For TaWTe8 (P422), the density should come to 7.70 g/cm³, within 0.01 g/cm³, and the task is to find the strain along [001] under uniaxial stress that does this. Calculations are made with PBE in GPAW. The setup allows runs at -1.5, -1, -0.5 and 0 %, with no settings in between or beyond these.

Starting at 0 %, the calculation gives 7.65 g/cm³.

So far the result is too low. It is known that stretching a crystal usually lowers its density. That points to −1 % as the next setting, and it gives 7.70 g/cm³. The result is within the tolerance, so no further runs are needed. The search took two runs in total.